The question is which biaxial strain in the (001) plane gives SiO2 (C2) a density of 1.863 g/cm³, with a tolerance of 0.004 g/cm³. PET-OMat-S calculations in UPET settle it. Runs are restricted to -2, -1, 0, +1 and +2 %, and the search is confined to these settings.

At −1 %, the first calculation gives 1.922 g/cm³. It is known that stretching a crystal usually lowers its density. Because the current value is too high, the next run used 0 % and obtained 1.900 g/cm³. Drawing a straight line through the last two results puts the target near +1.7 %. The run at +2 %, the nearest setting, gives 1.864 g/cm³. That result is within the tolerance, and the search stops after three runs.